Screening single layers for a given effective electron mass

Among 11 single layers, we look for an effective electron mass of 0.567 mₑ, within 0.020 mₑ. The effective electron mass of each candidate is calculated in turn, with rev-vdW-DF2 in Quantum ESPRESSO. The following table gives the band gap for each candidate, as obtained in earlier calculations.

```
candidate	band gap (eV)
Al2InTlBr8	2.38
Cd3Br4Cl2	3.30
Sb4Se3S3	0.99
PbC2O4	3.03
PbBr2	2.75
AlIn2Se3	1.85
MoS2	1.74
GeSnBi4Te8	0.70
TlF	3.60
Sn2SbS2I3	1.15
InSiTe3	0.80
```

Among single layers, a larger band gap has mostly gone with a larger effective electron mass in earlier results. This tells us where to look first.

We start with AlIn2Se3. Its effective electron mass is 0.195 mₑ. To bring the result up, we pick a crystal with a larger band gap, namely Al2InTlBr8 at 2.38 eV. The calculation gives 0.578 mₑ. This result agrees with 0.567 mₑ within the tolerance, and the search ends with this crystal after two runs.